### Screening crystals that contain gallium for a prescribed minimum direct gap

The question to be answered is which of 10 crystals that contain gallium has a minimum direct gap of 1.383 eV, within 0.050 eV. The minimum direct gap is calculated for one candidate at a time with RPBE+D3 in GPAW 26.7.0. Before the values were computed, the structures were relaxed with PBE.

The following table gives the known mean atomic mass of every candidate.

```
candidate   structure  mean atomic mass (u)
LiMg6GaO8      P4/mmm                 21.91
GaBiO4         P3_121                 57.12
Al2GaAsP2        Imm2                 43.43
AlGa3AsP3        Amm2                 50.50
AlGa3S6            Cm                 42.85
Ga2AsP             Cm                 61.34
Ga3In5N8          P-4                 55.96
AlGa2P3        P6_3mc                 43.23
Al2GaSb3         P3m1                 81.49
Al3GaAs2P2       Pmm2                 45.31
```

For crystals that contain gallium, earlier results indicate that the minimum direct gap is mostly smaller where the mean atomic mass is higher. This trend is used in choosing the next candidate.

The search is begun with Al2GaSb3, for which 0.483 eV is obtained.

The value lies below the target. A candidate with a lower mean atomic mass is therefore needed, and GaBiO4, with 57.12 u, is calculated, giving 1.157 eV.

If the last two results are joined by a straight line, the target corresponds to a mean atomic mass of roughly 48.95 u. Among those not yet calculated, AlGa3AsP3 (50.50 u) is nearest, and the result is 1.385 eV.

The search is concluded here, as this crystal gives the required value.